There are 10 crystals that contain bismuth to choose from. We want one with a formation energy of −3.18 eV/atom, give or take 0.07 eV/atom. Each candidate is calculated in turn with r2SCAN in VASP 6.6.1.

Earlier calculations supply one number per candidate: its mean nearest-neighbour distance. The table gives these numbers.

| candidate | structure | mean nearest-neighbour distance (Å) |
|---|---|---|
| NaLi2LaBi2 | P-3m1 | 2.99 |
| In3BiP2 | I-4m2 | 2.64 |
| HfZnBi | P4/mmm | 3.04 |
| ZrPbBi2O6 | Pmm2 | 2.14 |
| BiTe | rock salt | 3.24 |
| Cu3BiSe4 | C2/m | 2.51 |
| BiO2 | fluorite | 2.36 |
| Bi2O3 | P-42_1c | 2.12 |
| SnBi | R-3m | 3.45 |
| La2Al3BiO9 | P-3m1 | 2.04 |

Among crystals that contain bismuth, a larger mean nearest-neighbour distance mostly goes with a higher formation energy, according to earlier results. The search uses this to pick the next candidate.

1. For ZrPbBi2O6, the first candidate, the formation energy is −1.81 eV/atom.
2. To bring the value down, we need a smaller mean nearest-neighbour distance. La2Al3BiO9 has 2.04 Å and gives −3.21 eV/atom.

That matches the target of −3.18 eV/atom. The search ends here, after two runs.